The question is which of 12 crystals of space group P-3m1 reaches a density of states near the Fermi level of 0.587 states/eV per atom, give or take 0.020 states/eV per atom. Each candidate gets its own PBE calculation in CP2K. The atomic positions and cells were relaxed with rVV10 first.

The table below gives the mean atomic mass for all candidates, known in advance.

| candidate | mean atomic mass (u) |
|---|---|
| NbSn2S6 | 58.08 |
| ReTeSe | 130.93 |
| WSn2S6 | 68.18 |
| NbSe2 | 83.62 |
| ReSn2S6 | 68.44 |
| InAuB2C2 | 59.57 |
| SnTeSe | 108.43 |
| TiSe2 | 68.60 |
| CrSe2 | 69.98 |
| TaSn2S6 | 67.86 |
| VSe2 | 69.63 |
| InHgB2C2 | 60.18 |

In crystals of space group P-3m1, the trend from earlier results is that the density of states near the Fermi level is mostly higher where the mean atomic mass is higher. We'll let that guide the choice.

The first candidate is VSe2, which gives 0.520 states/eV per atom.

Too low. Next is CrSe2, whose mean atomic mass is higher at 69.98 u, and it gives 0.582 states/eV per atom.

That matches the target of 0.587 states/eV per atom within the tolerance, so this crystal is the one we wanted.